Finding the biaxial strain in the (0001) plane at which Ti3CN2 (P-3m1) reaches a chosen mean nearest-neighbour distance

Here I looked for the biaxial strain in the (0001) plane that gives Ti3CN2 (P-3m1) a mean nearest-neighbour distance of 2.096 Å, allowing a deviation of 0.001 Å. All runs used GFN1-xTB in tblite. Since the calculations can only be done at -0.8, 0, +0.8 and +1.6 %, the question really comes down to which of these settings gets closest.

Starting at 0 %, the value is 2.089 Å.

The current result is too low, and stretching a crystal usually moves its atoms apart. Putting those two together, the next setting to try was +0.8 %. It gave 2.096 Å.

This result is within the tolerance, which ends the search.